**Which strain along [0001] under uniaxial stress gives GaInN2 (R3m) the wanted band gap**

Here is how I found the strain along [0001] under uniaxial stress at which GaInN2 (R3m) has a band gap of 1.21 eV, to within 0.01 eV. All runs were done with HSE06@PBE in GPAW. The geometries come from an earlier relaxation with PBEsol, not from these calculations. The settings open to us are -1, -0.5, 0, +0.5 and +1 %, and no other values can be run.

At +1 %, the first calculation came out at 1.13 eV. Because the run at the end of the range already gave too low a value, the remaining candidates all lay on one side of it. Of those, 0 % was next, and it gave 1.19 eV. A straight line through the last two runs reaches the target at about -0.33 %, and the nearest setting available is -0.5 %, which gave 1.21 eV. Since this lies within the tolerance, the search was complete after three runs.